### A search over crystals that contain oxygen for a set band gap

We have 9 crystals that contain oxygen. We look for one with a band gap of 3.7 eV, within 0.1 eV. Each candidate is calculated separately with AM05, using SIESTA 5.4.2. The mean atomic mass of each candidate is already known. It is listed below.

| candidate | mean atomic mass (u) |
|---|---|
| HfSi2GeO8 (Cmm2) | 36 |
| KNaTiO3 (C2/c) | 26 |
| CoBiO3 (P4mm) | 63 |
| NaNbO3 (Amm2) | 33 |
| Au2O3 (Fdd2) | 88 |
| TaNbO5 (Immm) | 51 |
| Sr2GaAgO4 (P4/mmm) | 52 |
| Ba3SnO (Pm-3m) | 109 |
| Nb2O5 (Pmmn) | 38 |

Earlier results for crystals that contain oxygen show that those with a higher mean atomic mass mostly have a smaller band gap. We use this to choose the next candidate.

The search begins with Au2O3, which gives 0.7 eV. We are too low. A crystal with a lower mean atomic mass should help. KNaTiO3 has 26 u and gives 3.7 eV. This matches the target of 3.7 eV, so this crystal is the answer.